Target shear modulus in crystals of four elements: a candidate search

Which of 13 crystals of four elements has a shear modulus of 51.4 GPa, within 2.0 GPa? This was determined by calculating the shear modulus of one candidate at a time in VASP with PBEsol. Values of mean nearest-neighbour distance known from earlier calculations are listed below for each candidate:

| candidate | mean nearest-neighbour distance (Å) |
|---|---|
| SrMg2AsP (P3m1) | 2.727 |
| MgCdGe2O6 (R3) | 1.933 |
| KSr2AsCl2 (P-6m2) | 3.100 |
| Al2BAs2P (P3m1) | 2.236 |
| MgZn2Cd3S6 (C2) | 2.409 |
| LiGaCdPt (F-43m) | 2.719 |
| Ba2LaTaO6 (Fm-3m) | 2.241 |
| Cs2Pb2I3Br3 (Cmmm) | 3.163 |
| AlGa3SbAs3 (R3m) | 2.490 |
| Cd2SiGeAs4 (I-4) | 2.445 |
| Sr2ZrPbO6 (Fm-3m) | 2.240 |
| Hf2GeSnO8 (P2/m) | 1.993 |
| AlNiCuRh (Pmm2) | 2.529 |

Since earlier results for crystals of four elements show that a lower shear modulus is mostly found together with a larger mean nearest-neighbour distance, the candidates were chosen accordingly. AlGa3SbAs3 was calculated first and gives 38.4 GPa. The value is too low. A candidate with a smaller mean nearest-neighbour distance, Ba2LaTaO6 at 2.241 Å, was calculated next and yields 48.8 GPa. The linear estimate based on the last two points gives a mean nearest-neighbour distance of about 2.179 Å. Among the candidates not yet calculated, Al2BAs2P is closest at 2.236 Å. It gives 51.4 GPa. The result lies within tolerance, so this is the crystal being searched for.